The ionisation energy of films that contain chlorine and the selection of a candidate

Calculations with PBEsol in GPAW are used, one candidate at a time, to find which of 14 films that contain chlorine has an ionisation energy of 7.100 eV to within 0.080 eV. Values of the band gap, known from earlier calculations, are collected below for all candidates.

| candidate | crystal structure | film | band gap (eV) |
|---|---|---|---|
| Rb2SnCl6(111) | Fm-3m | 11.7 Å | 2.7 |
| RbK5Cl6(010) | C2/m | 20.0 Å | 4.4 |
| BaSrCl4(101) | P4/mmm | 12.3 Å | 5.1 |
| BaPCl(010) | Cc | 4.7 Å | 1.1 |
| LiCuBrCl(11-20) | P3m1 | 5.8 Å | 2.5 |
| Sr3Cl2F4(111) | – | 10 Å, Cl at the surface | 5.3 |
| Rb2CuBr2Cl2(001) | Cmce | 7.1 Å | 0.5 |
| Tl2BrCl(11-20) | R-3m | 9.1 Å | 2.8 |
| Cs2HfCl6(111) | Fm-3m | 5.9 Å | 4.3 |
| Cd2AsCl(11-20) | P3m1 | 6.6 Å | 1.0 |
| CdBiS2Cl(001) | Pnma | 12.5 Å | 1.0 |
| Ga2AsCl(100) | Pmn2_1 | 4.0 Å | 1.2 |
| Li2BrCl(11-20) | P3m1 | 8.0 Å | 5.3 |
| PbCl2(100) | Pnma | 11.3 Å | 2.8 |

Within films that contain chlorine, earlier results show that the ionisation energy is mostly higher where the band gap is larger. This tendency guides the selection.

1. First, PbCl2(100) is calculated, giving an ionisation energy of 5.803 eV.
2. With the value too low, RbK5Cl6(010) follows, having a larger band gap of 4.4 eV. It gives 5.843 eV.
3. The result is too low, so the next candidate should have a larger band gap: Sr3Cl2F4(111), at 5.3 eV, which gives 8.597 eV.
4. From a straight line through the last two points, a band gap of about 4.8 eV should meet the target. The nearest candidate left is BaSrCl4(101), at 5.1 eV, giving 7.116 eV.

The tolerance is satisfied, which identifies this crystal as the one the search was looking for.